# Which biaxial strain in its plane gives WS2 (single layer) the electron affinity we want?

The task is to find the biaxial strain in its plane at which WS2 (single layer) has an electron affinity of 4.212 eV, within 0.020 eV, using r2SCAN calculations in GPAW. Here the choice is restricted: a run can be set up at -1, -0.5, 0, +0.5 and +1 %, but nowhere else.

To begin with, a calculation at 0 % yields 4.029 eV. This lies below the target. A second run at −1 % is needed to find the direction, and it gives 3.835 eV. Going by a straight line through the last two runs, the target should be near +0.94 %. The nearest setting, +1 %, produces 4.213 eV. This lands close enough to the target of 4.212 eV, and the search stops there.

Laid out in order, the runs described above look like this.

```
strain (%),electron affinity (eV)
0,4.029
-1,3.835
1,4.213
```